This brief records a search for the biaxial strain in the (001) plane that brings the density of AlIn3Pt2 (Cmmm) to 10.581 g/cm³, to within 0.020 g/cm³, using PBEsol as implemented in VASP 6.6.1. The admissible settings are limited to -4.5, -3, -1.5 and 0 %.

At 0 %, the initial calculation yields 10.291 g/cm³. At this stage the result is too low. It is known that stretching a crystal usually lowers its density. The search therefore moves to −1.5 %, where the value is 10.433 g/cm³.

The straight line through the previous two results meets the target at about −3.1 %. Taking the nearest available setting, −3 %, the value obtained is 10.588 g/cm³. With 10.588 g/cm³ at −3 %, the requirement is satisfied. In all, three runs were made.